The question addressed is which of 11 films with (001) faces has an electron affinity of 3.46 eV, within 0.10 eV. The electron affinity is calculated one candidate at a time with PBE0@PBE in GPAW. The crystal structures had been relaxed with PBEsol before these calculations were made. For each candidate, the band gap has been determined in earlier calculations. These values are collected in the table below.

```
candidate	crystal structure	film	band gap (eV)
KCl(001)	rock salt	9.4 Å	6.99
GeSnO4(001)	P-42_1m	18.3 Å	2.53
ZrGeSeO3(001)	–	10 Å, Se at the surface	2.00
BiS2(001)	C2/m	4.4 Å	2.94
RbSO2F(001)	P2_1/m	6.8 Å	6.86
MgGeO3(001)	C2/c	5.1 Å	5.35
Ba2PbO4(001)	I4/mmm	19.9 Å	3.14
Zn3AsP5(001)	–	14 Å, As at the surface	2.75
MgZnO2(001)	I4_1/amd	10.6 Å	3.88
Zn3SbP5(001)	–	14 Å, Sb at the surface	2.62
SiGeO4(001)	P2_1	21.1 Å	5.60
```

The selection is guided by a trend seen in earlier results for films with (001) faces: where the band gap is larger, the electron affinity is mostly smaller.

A first calculation was made for Ba2PbO4(001), giving 2.33 eV. Since the result was too low, ZrGeSeO3(001) was chosen next for its smaller band gap of 2.00 eV. A value of 3.55 eV was obtained. The target of 3.46 eV is met by this crystal, so the search is ended here.